## Searching barium-doped crystals for a desired change in volume per atom

Our target is a change in volume per atom of 4.1 %, within 0.2 %, among 12 barium-doped crystals. Candidates are calculated one at a time with PET-OMat-S in UPET. The distance to the site's neighbours of each candidate is known from earlier calculations and is listed below.

\begin{tabular}{lrrr}
\hline
candidate & crystal structure & defect & mean distance to neighbours (Å) \\
\hline
Rb2Ca2SbAs & P4mm & Ba-doped, +1.5\% biaxial strain in the (001) plane, cell of 24 atoms & 4.081 \\
Rb2ZnNiCl6 & P-3m1 & Ba-doped, cell of 30 atoms & 3.549 \\
LaPt5 & P6/mmm & Ba-doped, cell of 36 atoms & 3.433 \\
YSc3InN5 & I4mm & Ba-doped, cell of 50 atoms & 2.587 \\
LaYO3 & P-3m1 & Ba-doped, cell of 30 atoms & 2.732 \\
La2AlGaO6 & R-3 & Ba-doped, cell of 30 atoms & 2.639 \\
K2LiAgS2 & P-4m2 & Ba-doped, cell of 24 atoms & 3.288 \\
LaB6 & Pm-3m & Ba-doped, cell of 56 atoms & 3.079 \\
CaPtSi3 & I4mm & Ba-doped, cell of 25 atoms & 3.329 \\
Na2Ge3P3 & C2/m & Ba-doped, cell of 32 atoms & 3.497 \\
Sr2TiNbO6 & I4/m & Ba-doped, cell of 30 atoms & 2.876 \\
PaNa3F8 & I4/mmm & Ba-doped, cell of 24 atoms & 2.618 \\
\hline
\end{tabular}

We are guided by earlier results for barium-doped crystals, in which a larger distance to the site's neighbours mostly came with a smaller change in volume per atom.

1. For Ba-doped CaPtSi3, the first candidate, we obtain 2.2 %.
2. Since the value is too low, the next candidate should have a smaller distance to the site's neighbours. We chose Ba-doped LaB6, with 3.079 Å, and found 1.0 %.
3. Ba-doped LaB6 does not follow the rule of thumb: its result lies further from the target, so the distance to the site's neighbours is not the whole story. The search continues. To bring the result up, we pick a crystal with a smaller distance to the site's neighbours, namely Ba-doped PaNa3F8 (2.618 Å), and obtain 9.9 %.
4. From a linear estimate based on the last two results, the target corresponds to a distance to the site's neighbours near 2.918 Å. The closest remaining candidate is Ba-doped Sr2TiNbO6 (2.876 Å), which yields 1.3 %.
5. The last two results, joined by a straight line, suggest a distance to the site's neighbours of about 2.792 Å. Among the remaining crystals, Ba-doped LaYO3 with 2.732 Å is closest. Its result is 4.2 %.

This is within the tolerance of the target value, so this crystal is the one we were looking for, found after five runs.